# Determination of the shear strain between [001] and [110] at which VMn (CsCl type) attains a target mean nearest-neighbour distance

The shear strain between [001] and [110] at which the mean nearest-neighbour distance of VMn (CsCl type) reaches 2.45 Å, within 0.01 Å, was sought by calculations at the PBE level with VASP. No runs can be carried out except at 0, +1.8, +3.6 and +5.4 %.

The search was started at 0 %. The result was 2.49 Å. A value above the target was obtained in the first run, which used a setting at one end of the range. The search is therefore continued on the one remaining side, with +1.8 %. The result is 2.47 Å. According to a straight line through the last two runs, the target lies at about +3.6 %. The closest setting available, +3.6 %, gave 2.45 Å. The target of 2.45 Å is thus met within the tolerance, and the search is ended after three runs.